The share of Ag replaced by Ni that gives AlAg (R-3m) a chosen density of states near the Fermi level

The target is a density of states near the Fermi level of 0.353 states/eV per atom for AlAg (R-3m), within 0.006 states/eV per atom. The setting to vary is share of Ag replaced by Ni. Each run uses r2SCAN in the unnamed code. The structures came from an earlier relaxation. That relaxation used PBE. The settings at which a calculation may be performed are restricted to 0, 25, 50, 75 and 100 %.

The first result is 0.412 states/eV per atom. It comes from the run at 75 %. The value is above the target. The direction is not yet known. A second run at 100 % gives 0.475 states/eV per atom. The last two runs give a straight line. That line hits the target at roughly 52 %. So the next run is at 50 %. It yields 0.370 states/eV per atom. The result came closer to the target. The next run moves further, to 0 %. It yields 0.335 states/eV per atom. Draw a straight line through the last two results. It meets the target near 26 %. The closest setting is 25 %, which gives 0.355 states/eV per atom. The target is met within the tolerance. That ends the search after five runs.